PBEsol calculations in Quantum ESPRESSO are used to find the strain along [0001] under uniaxial stress at which the minimum direct gap of AlIn4P5 (R3m) equals 0.82 eV to within 0.01 eV. Runs are available at -2, -1, 0, +1 and +2 % and at no other settings.

The search opens with a run at 0 %, which gives 0.89 eV. The result is too high, but a single run says nothing about which way to go. A second run at +2 % gives 0.74 eV. Drawing a straight line through the last two points puts the target near +0.9 %. We run the closest available setting, +1 %, and obtain 0.82 eV. This is within the tolerance, so the search is complete.